The question here is which of 12 films that contain sulfur has an electron affinity of 4.3 eV, within 0.1 eV. The electron affinity is calculated one candidate at a time with LDA in SIESTA 5.4.2. These calculations start from structures that had previously been relaxed with r2SCAN. The table below gives the band gap of the candidates, as obtained in earlier calculations.

| candidate | crystal structure | film | band gap (eV) |
|---|---|---|---|
| CsAg3S2(100) | C2/m | 14.6 Å | 0.5 |
| Na3SbS4(001) | I-43m | 14.2 Å | 2.0 |
| MgZn4S5(100) | Imm2 | 5.7 Å | 2.8 |
| GeSnSeS(11-20) | R3m | 4.0 Å | 1.1 |
| MgS2(11-20) | R-3m | 21.9 Å | 0.9 |
| Sr2SeS(110) | P4/mmm | 6.2 Å | 2.7 |
| Pb4TeSeS2(100) | C2/m | 7.0 Å | 0.4 |
| Zr2HfS6(11-20) | P-3m1 | 9.4 Å | 0.2 |
| Ga2SeS(100) | Pmn2_1 | 9.3 Å | 1.1 |
| Cd5HgS6(010) | Cm | 18.9 Å | 1.1 |
| MgCd4Te4S(010) | Cm | 9.1 Å | 1.7 |
| Mg2SeS(110) | P4/mmm | 13.3 Å | 2.1 |

Among films that contain sulfur, a larger band gap has mostly gone together with a smaller electron affinity in earlier results. The search uses this as a guide.

We start with Zr2HfS6(11-20), which gives 5.1 eV.

The result lies above the target. We therefore move to a larger band gap and calculate MgS2(11-20) (0.9 eV), which yields 4.3 eV.

The search is complete after two runs, with this crystal as the result.